Which of 9 crystals that contain indium has a minimum direct gap of 3.8 eV, to within 0.1 eV? To answer this, candidates are calculated one after another with r2SCAN in the unnamed code. Earlier calculations provide the formation energy for every candidate, as given in the following table.

```
candidate           formation energy (eV/atom)
GaIn3As2P2 (P-4m2)                     −0.3858
Ga5InAs6 (P3m1)                        −0.4178
Al2GaInN4 (Pmm2)                       −0.9471
AlInBAs3 (Cm)                          −0.2116
Al4InN5 (R-3m)                         −1.0438
AlIn3As4 (P-43m)                       −0.4440
AlGaIn2O6 (P-6m2)                      −2.2577
Ga7InAs8 (Pm)                          −0.4335
ScGaInN3 (C2/c)                        −0.6946
```

For crystals that contain indium, earlier results indicate that the minimum direct gap is mostly smaller where the formation energy is higher. This trend is used to choose the next candidate.

The search begins with ScGaInN3, which gives 2.2 eV. This is too low, so a crystal with a lower formation energy is taken next. The choice is Al4InN5, with a formation energy of −1.0438 eV/atom, and it gives 3.8 eV. This result matches the target within the tolerance, so the crystal is the one being looked for. The search required two runs.